Calculations with PBE in VASP are used to find the biaxial strain in the (0001) plane at which ZnSnO3 (R3c) has a volume per atom of 12.004 Å³. A deviation of up to 0.020 Å³ is accepted. Runs can only be done at 0, +1, +2 and +3 %.

The search starts at 0 %. The result is 11.753 Å³.

So far the result is too low. It is known that stretching a crystal usually gives it more volume. This points to +2 % as the next setting, which gives 12.012 Å³.

This result is close enough to the target, so no further run is needed.